At which biaxial strain in the (0001) plane does the band gap of Ga3InSe3S (P3m1) reach 1.321 eV, within 0.030 eV? Calculations with r2SCAN+D3(BJ) in VASP answer this. Runs are available only at -1, 0, +1 and +2 %.

The run at 0 % comes first and gives 1.120 eV.
That is too low, and one run does not show which way to go, so a second run follows at +1 %. It gives 0.909 eV.
A straight line through the last two runs reaches the target near −1.0 %. The nearest available setting, −1 %, gives 1.333 eV.
That is within tolerance, so no further run is needed. The search took three runs.